Cu3AuSn4 (Pmma): adjusting biaxial strain in the (001) plane to reach a chosen strain normal to the plane

Task for Cu3AuSn4 (Pmma): tune the biaxial strain in the (001) plane until the strain normal to the plane hits 2.48 %, within 0.20 %. All runs use r2SCAN in VASP. The setup allows runs at -2, -1, +1 and +2 % and at no other settings.

At +1 % the calculation returns -0.96 %. So far the value is too low, and a crystal that is stretched in a plane usually gets thinner across it. This points to -2 % as the next setting. It gives 2.45 %. This meets the target of 2.48 %, so no further runs are needed.